### Adjusting biaxial strain in the (001) plane to set the minimum direct gap of ZrGe3O8 (C222)

The question was at which biaxial strain in the (001) plane the minimum direct gap of ZrGe3O8 (C222) reached 2.333 eV, within 0.007 eV. It was answered with PBE calculations in VASP. Runs were available for -0.5, 0, +0.5 and +1 %, and only for these.

The run at 0 % came first and yielded 2.313 eV. The first value fell short of the target, and a second run at +1 % was needed to find the direction. It gave 2.230 eV. Going the other way, the next run at −0.5 % gave 2.349 eV. For the target of 2.333 eV, the search stopped at the neighbouring settings −0.5 % and 0 %, whose results lay on opposite sides of it and outside the tolerance. Of these, −0.5 % came closer, with 2.349 eV. A straight-line estimate between the two gave about −0.28 %.